# A target band gap among sheets that contain bismuth

Task: pick out, from 8 sheets that contain bismuth, one with a band gap of 1.445 eV (within 0.040 eV). The band gap comes from PBE+D4 runs in VASP, one crystal per run. Each candidate's mean nearest-neighbour distance is already known from earlier work. Here they are.

```
candidate                           form  mean nearest-neighbour distance (Å)
Bi2S3                       single layer                               2.7758
Bi2Te3                          3 layers                               3.0989
BiTeI                           2 layers                               3.1140
BiClO                           2 layers                               2.5693
Bi2Se2S          turned 180°, Se over Bi                               2.8739
Bi2Te2Se                        3 layers                               3.0540
BiSbSe3          turned 180°, Se over Se                               2.8576
Bi2Se3     parallel, Se over a deeper Se                               2.9011
```

We use a rule from earlier results for sheets that contain bismuth. A larger mean nearest-neighbour distance usually comes with a smaller band gap. This guides the choice.

The first candidate is Bi2Se2S. Its band gap comes out at 0.587 eV.

A smaller mean nearest-neighbour distance should bring the value up. So we try BiClO, at 2.5693 Å. The result is 2.677 eV.

Drawing a straight line through the last two results suggests a mean nearest-neighbour distance of about 2.7489 Å. Next is Bi2S3, which comes nearest with 2.7758 Å. It returns 1.140 eV.

The search ends here without a match. The results so far and the rule behind the search suggest that the wanted crystal should have a mean nearest-neighbour distance between 2.5693 Å and 2.7758 Å. None of the untried candidates falls in that range. The closest result was that of Bi2S3, at 1.140 eV.